Our task is to find the biaxial strain in the (100) plane at which KNaMg2As2 (P4mm) has a volume per atom of 24.11 Å³, within 0.09 Å³. Calculations with PBEsol, run in Quantum ESPRESSO, will answer it. Only the settings -1.5, 0, +1.5 and +3 % are open to calculation, and no values in between can be tried.

At 0 %, the starting point, the result is 24.68 Å³.

So far the value is too high. Physics gives a clear hint here: stretching a crystal usually gives it more volume. Following that hint, we move to -1.5 % and obtain 24.09 Å³.

This is within the tolerance, and the search ends here after two runs.